Target: a band gap of 3.15 eV for Si2GeN4 (Pm), within 0.03 eV, reached by adjusting the biaxial strain in the (001) plane. Each run is a PBEsol calculation in Quantum ESPRESSO. Runs can be performed at the following settings only: -1.5, 0, +1.5 and +3 %.

First, -1.5 % is tried, giving 3.80 eV. An extreme setting was used first and produced a result above the target. Only one side of the range is left to search. +1.5 % gave 3.45 eV.

A linear estimate from the last two runs puts the target near +4.1 %. The closest setting available is +3 %, which gives 3.17 eV. The target of 3.15 eV is met within the tolerance. The search is complete after three runs.